The target is a volume per atom of 17.96 Å³ for Hf2Cu (I4/mmm), to within 0.01 Å³. Runs with PBEsol in VASP at different values of the strain along [001] under uniaxial stress are used to locate it. We were able to run the calculations at -1.2, 0, +1.2 and +2.4 %, and at no other settings.

The initial setting is 0 %, and it gives 18.02 Å³. Because stretching a crystal usually gives it more volume, a result that is too high tells us which side of the range to try next. We therefore choose -1.2 % and obtain 17.96 Å³. The search is therefore complete after two runs.